Which of the bismuth-doped crystals reaches the wanted substitution energy

The aim here is to find which of 10 bismuth-doped crystals has a substitution energy of 0.57 eV within 0.04 eV, calculating the substitution energy with PBEsol in GPAW for one candidate at a time.

Earlier calculations give the distance to the site's neighbours of every candidate, and these values are collected in the following table.

```
candidate   crystal structure                      defect  mean distance to neighbours (Å)
TaNbW2C4                 P3m1  Bi-doped, cell of 32 atoms                             2.41
Ge3Sn                     R3m  Bi-doped, cell of 28 atoms                             2.82
InSb              zinc blende  Bi-doped, cell of 32 atoms                             2.88
NbGeSb                 P4/nmm  Bi-doped, cell of 24 atoms                             3.06
Ge4SnTe4Se                 Cm  Bi-doped, cell of 30 atoms                             2.93
SrAlSi                  P-6m2  Bi-doped, cell of 24 atoms                             2.69
Zn6TeSeS4                P3m1  Bi-doped, cell of 48 atoms                             2.60
GaAlSb2                 P-4m2  Bi-doped, cell of 32 atoms                             2.72
Si2GeSn                   R3m  Bi-doped, cell of 28 atoms                             2.68
In2TeC                    R3m  Bi-doped, cell of 28 atoms                             2.88
```

For bismuth-doped crystals, previous results indicate that the substitution energy is mostly lower when the distance to the site's neighbours is larger, and the search made use of this.

The first calculation, for Bi-doped Zn6TeSeS4, gives a substitution energy of 1.46 eV. Being too high, the result leads to Bi-doped Si2GeSn, a candidate with a larger distance to the site's neighbours of 2.68 Å. Its calculation gives 0.97 eV. Drawing a straight line through the last two points gives a distance to the site's neighbours of roughly 2.75 Å for the target, and the nearest remaining candidate, Bi-doped GaAlSb2 (2.72 Å), yields 0.43 eV. The two most recent results, joined by a straight line, point to a distance to the site's neighbours near 2.71 Å, and Bi-doped SrAlSi, with 2.69 Å the closest of those left, gives 0.58 eV. The search closes with Bi-doped SrAlSi, whose value of 0.58 eV meets the target of 0.57 eV, after four runs.